The aim is a uniaxial stress of -2.024 GPa for VMoS4 (P-3m1), within 0.200 GPa, by changing the strain along [1-100] under uniaxial stress. Each setting was calculated with PBE+D3(BJ), using VASP. Keep in mind that we can only run the calculations at -1, -0.5, +0.5 and +1 %, so the answer has to be one of those settings.

At -0.5 %, the starting point, the result is -0.977 GPa. The current result is too high, and more stretching needs more tensile stress. Putting those two together, the next setting to try was -1 %. It gave -1.972 GPa. This result is within the tolerance, which ends the search.